Finding a crystal with a given volume per atom among crystals of space group P6_3/mmc

It was to be found which of 11 crystals of space group P6_3/mmc reaches a volume per atom of 20.796 Å³, within 0.800 Å³. For this, the candidates were calculated one at a time with r2SCAN, using VASP 6.6.1.

Below, each candidate is given with its mean atomic mass, which was known in advance.

```json
[
  {"candidate": "WN2", "mean atomic mass (u)": 71},
  {"candidate": "KSnP", "mean atomic mass (u)": 63},
  {"candidate": "Pd", "mean atomic mass (u)": 106},
  {"candidate": "NaYO2", "mean atomic mass (u)": 36},
  {"candidate": "GaAgO2", "mean atomic mass (u)": 52},
  {"candidate": "YGaO3", "mean atomic mass (u)": 41},
  {"candidate": "ZrRe2", "mean atomic mass (u)": 155},
  {"candidate": "MgAlAu2", "mean atomic mass (u)": 111},
  {"candidate": "Ti2GeC", "mean atomic mass (u)": 45},
  {"candidate": "La2Tl", "mean atomic mass (u)": 161},
  {"candidate": "LiZn3", "mean atomic mass (u)": 51}
]
```

Among crystals of space group P6_3/mmc, earlier results indicate that the volume per atom is mostly larger where the mean atomic mass is higher. This served as a guide in the search.

The search was started with Pd, which gave 15.004 Å³. Too low, so the search moved to a higher mean atomic mass, choosing ZrRe2 at 155 u. It gave 17.341 Å³. Too low a result was obtained, and the next candidate, La2Tl, was picked for its higher mean atomic mass of 161 u. Its result is 32.738 Å³. No crystal meeting the criteria was identified in three runs. A mean atomic mass in the range 155 u to 161 u is indicated by the results and by the rule used for the search, but no candidate that has not yet been tried lies in that range. The best result, 17.341 Å³, was obtained for ZrRe2.